Screening of crystals of four elements for a given Young's modulus

We looked for a Young's modulus of 328 GPa, within 10 GPa, among 10 crystals of four elements. One candidate at a time was calculated with PET-OMat-S in UPET. Previous calculations give the volume per atom of all candidates. They are summarised in the table that follows.

| candidate | structure | volume per atom (Å³) |
|---|---|---|
| NiPtRh2Pb8 | P422 | 23.16 |
| Zn3HgSeS3 | P3m1 | 22.65 |
| FeCoSiGe | P2_1 | 11.73 |
| WMoSi2Ge2 | Cm | 14.49 |
| AlGa2B2P5 | R3m | 17.04 |
| Mg2ZnCdS4 | Pm | 23.09 |
| CeMgBiSb | P4/nmm | 28.32 |
| MgCo6Si2Ge4 | P-6m2 | 12.77 |
| AlGa2B3N6 | P3m1 | 8.63 |
| Al2GaInSb4 | I-42m | 31.62 |

Earlier results for crystals of four elements show that those with a larger volume per atom mostly have a lower Young's modulus. This trend guides the choice of candidates.

CeMgBiSb was calculated first and gave a Young's modulus of 68 GPa. To raise the result, the next candidate needed a smaller volume per atom. FeCoSiGe, with 11.73 Å³, gave 239 GPa. The last result fell short of the target. We therefore moved to a smaller volume per atom and calculated AlGa2B3N6 (8.63 Å³), obtaining 333 GPa. It is therefore the crystal that was looked for. The search required three runs.